At which thickness of a film with (001) faces does the minimum direct gap of YN (rock salt) reach 0.300 eV, within 0.008 eV? Calculations with BLYP in SIESTA are used to answer this question. The geometries were not optimised in these calculations but taken from an earlier relaxation with r2SCAN. Within this study, a crystal can be computed at 7.3, 9.7, 12.1 and 14.6 Å only.

An initial run is made at 9.7 Å, and it gives 0.348 eV.
Too high, then, though one run cannot tell which way to adjust. A second run at 7.3 Å produces 0.421 eV.
The change was in the wrong direction, and the next calculation is placed on the other side, at 14.6 Å. The result is 0.270 eV.
The results at 9.7 Å and 14.6 Å bracket the target. A run at 12.1 Å, which lies between them, yields 0.299 eV.
The value is acceptably close to 0.300 eV, and no further runs are required.